Using VASP 6.6.1 and RPBE, the effective hole mass of 13 crystals of four elements is calculated one candidate at a time until a value of 2.60 mₑ within 0.10 mₑ is found. All structures had previously been relaxed using PBEsol. Listed below is the minimum direct gap of every candidate, as known from earlier calculations.

```
candidate    structure  minimum direct gap (eV)
LaScHf2O7           C2                    4.670
KTiCuN2          P-4m2                    1.378
CsTiCuN2         P-4m2                    1.097
Mg2SiGeO6           Cc                    3.936
Al6Sb3AsP2        Pmm2                    0.935
YSc2In2N5         R-3m                    1.879
YSc2Al2N5         R-3m                    1.452
BaSrP4O12         P2/m                    5.577
NaTiCuN2         P-4m2                    1.467
Ba10P5Br4Cl       R-3m                    1.267
CsRbPb2I6       P4/mmm                    1.340
Ca6SeSO4         P-3m1                    1.971
BaSrAs4O12        P2/m                    3.647
```

A trend is known from earlier results for crystals of four elements: a larger minimum direct gap mostly goes with a larger effective hole mass. It is applied here to guide the choice.

The search starts with Al6Sb3AsP2, which gives 0.25 mₑ.

As the last value lies below the target, Mg2SiGeO6, with a larger minimum direct gap of 3.936 eV, follows. It yields 3.89 mₑ.

With the result too high, Ca6SeSO4 is calculated next, as its minimum direct gap of 1.971 eV is smaller. The value obtained is 0.58 mₑ.

A straight line through the last two results puts the target at a minimum direct gap of about 3.170 eV. Of the remaining candidates, BaSrAs4O12 comes nearest (3.647 eV) and gives 2.47 mₑ.

In total, four runs were made. According to the results and the rule of the search, the minimum direct gap of the wanted crystal should lie between 3.647 eV and 3.936 eV. Since no untried candidate has a value in that range, the search is stopped. The nearest result was that of BaSrAs4O12, 2.47 mₑ.